Which of 11 crystals of space group P4mm has an effective electron mass of 0.55 mₑ within 0.02 mₑ? Effective electron mass is calculated one candidate at a time with PBE+D3(BJ) in VASP. Below are the minimum direct gaps of all candidates, as calculated earlier.

| candidate | minimum direct gap (eV) |
|---|---|
| As2IBrO2 | 1.235 |
| BaZrI2O2 | 1.796 |
| Ca2CdSnF8 | 3.275 |
| CdPb3O4 | 1.617 |
| TiHgBi2O6 | 2.085 |
| MgSn5O6 | 1.549 |
| Bi2IBrO2 | 2.007 |
| LiNbSb2O6 | 1.132 |
| LuScCl2O2 | 4.239 |
| ZrCdBr2O2 | 1.344 |
| TlSbO2 | 1.632 |

Earlier results for crystals of space group P4mm show that a larger minimum direct gap mostly goes with a larger effective electron mass. This guides the choice of candidates.

The first candidate, MgSn5O6, gives 0.34 mₑ.

Since the result falls short, the next pick has a larger minimum direct gap: Bi2IBrO2 at 2.007 eV, yielding 0.38 mₑ.

Linear estimate: minimum direct gap of about 3.954 eV. Closest remaining candidate LuScCl2O2 (4.239 eV) gives 1.89 mₑ.

Linear estimate for minimum direct gap: about 2.258 eV. Next TiHgBi2O6, the nearest remaining at 2.085 eV: 0.62 mₑ.

The results and the search rule point to a minimum direct gap between 2.007 eV and 2.085 eV. No untried candidate falls inside that range, so the search stops here. The closest was TiHgBi2O6, at 0.62 mₑ.